**How to set the pressure so that SiGe (Pmma) reaches a chosen minimum direct gap**

We want the pressure at which SiGe (Pmma) has a minimum direct gap of 0.72 eV, give or take 0.01 eV. The runs below use SCAN in GPAW. The settings available are 0, 1.5, 3 and 6 GPa. No other values can be run.

The run at 0 GPa is the starting point, and it yields 0.79 eV. Too high on the first try, and that try was already at one end of the range. So the remaining candidates all lie on one side, and the next run uses 1.5 GPa, giving 0.77 eV.

From the last two results, a straight line hits the target at roughly 5.2 GPa. The nearest setting, 6 GPa, gives 0.70 eV. Since 1.5 GPa and 6 GPa bracket the target, I tried 3 GPa, which lies between them. That gives 0.75 eV. This is a case where the available settings are simply too coarse. The results for the neighbours 3 GPa and 6 GPa bracket 0.72 eV, but neither is within tolerance. The nearest is 6 GPa, at 0.70 eV. A straight-line interpolation between the two suggests about 4.8 GPa.

Below is a summary of every calculation mentioned above, listed in the order it was done.

| pressure (GPa) | minimum direct gap (eV) |
|---|---|
| 0 | 0.79 |
| 1.5 | 0.77 |
| 6 | 0.70 |
| 3 | 0.75 |